Among 14 crystals that contain aluminium, which has a minimum direct gap of 1.1 eV? We accept a deviation of 0.1 eV. The minimum direct gap comes from PBEsol calculations in VASP, one candidate at a time. The table below shows the formation energy of each candidate, as found in earlier calculations.

```json
[
  {"candidate": "Al3GaSbAs3 (Ima2)", "formation energy (eV/atom)": -0.2989},
  {"candidate": "Li2AlGaO4 (P-3m1)", "formation energy (eV/atom)": -2.2343},
  {"candidate": "YSc2Al3N6 (C2)", "formation energy (eV/atom)": -1.5292},
  {"candidate": "Sc2AlGa2N5 (I-4m2)", "formation energy (eV/atom)": -1.1563},
  {"candidate": "Cs2AlCuCl6 (P-3m1)", "formation energy (eV/atom)": -1.5837},
  {"candidate": "Al5InAs3P3 (P1)", "formation energy (eV/atom)": -0.4479},
  {"candidate": "Al4Bi2SbP (Pmm2)", "formation energy (eV/atom)": -0.0512},
  {"candidate": "Al2GaInP4 (Pm)", "formation energy (eV/atom)": -0.4239},
  {"candidate": "ScAlGa2N4 (R3m)", "formation energy (eV/atom)": -0.9236},
  {"candidate": "AlGa4As4P (I-4m2)", "formation energy (eV/atom)": -0.3476},
  {"candidate": "LiMg2AlSe4 (I-42m)", "formation energy (eV/atom)": -1.1346},
  {"candidate": "AlIn2N3 (I-4m2)", "formation energy (eV/atom)": -0.4609},
  {"candidate": "MgAlGaSe4 (I-4)", "formation energy (eV/atom)": -0.8533},
  {"candidate": "AlHgNO (Pmma)", "formation energy (eV/atom)": -1.1117}
]
```

A guide for crystals that contain aluminium: when the formation energy is higher, the minimum direct gap is mostly smaller. Earlier results show this.

First comes MgAlGaSe4, with a result of 2.2 eV. The value is too high. Next comes Al4Bi2SbP, whose formation energy is higher, at -0.0512 eV/atom. It gives 0.2 eV. Assuming a straight line through the last two results, the target lies at a formation energy of about -0.4121 eV/atom. We pick Al2GaInP4, whose formation energy of -0.4239 eV/atom is closest, and get 1.4 eV. The last two results, joined by a straight line, point to a formation energy of about -0.3307 eV/atom. Nearest among the remaining crystals is AlGa4As4P, with -0.3476 eV/atom. Its result is 0.9 eV. The search ends without a match. By the results so far and the search rule, the wanted crystal should have a formation energy between -0.4239 eV/atom and -0.3476 eV/atom. No untried candidate lies in that range. The closest result was AlGa4As4P's, at 0.9 eV.